## Selecting from crystals of space group Pm that contain nitrogen by band gap

Task: among 11 crystals of space group Pm that contain nitrogen, identify one whose band gap is 3.0 eV to within 0.1 eV. The band gap is obtained with r2SCAN+rVV10 calculations in VASP 6.6.1, one crystal at a time. All structures were first relaxed using PBE.

The table gives the known mean atomic mass of each candidate.

```
candidate   mean atomic mass (u)
Al3GaIn4N8                  45.1
ScAl2GaN4                   28.1
GaInN2                      53.1
Al4Ga4P3N5                  34.4
GaAl3N4                     25.8
GeSn2N4                     52.3
Si4GeSnN8                   29.7
YScAl2N4                    30.5
ScAlGa2N4                   33.4
Si2GeN4                     26.4
ScAl2InN4                   33.7
```

Among crystals of space group Pm that contain nitrogen, a higher mean atomic mass has mostly gone with a smaller band gap in earlier results, and we use this to choose. Candidate 1 is YScAl2N4, with a band gap of 2.7 eV. Too low, so ScAl2GaN4 is tried next, with its lower mean atomic mass of 28.1 u. Result: 3.5 eV. From the last two results, a straight line places the target at about 29.6 u in mean atomic mass. We take Si4GeSnN8 (29.7 u) and obtain 3.0 eV. This crystal therefore meets the requirement, which ends the search.